### Search over pressure for a target lattice parameter b of ScBP2 (Amm2)

This section determines the pressure for which ScBP2 (Amm2) has a lattice parameter b of 5.20 Å, with a tolerance of 0.02 Å. The calculations were done with VASP at the PBEsol level. Runs are limited to 0, 4, 8 and 12 GPa.

Run 1 at 0 GPa gives 5.42 Å. The current result is too high. Since pressure usually shortens the lattice parameters, the next run uses 8 GPa, on the side this indicates. It gives 5.19 Å. The deviation from the target is within the tolerance, which ends the search.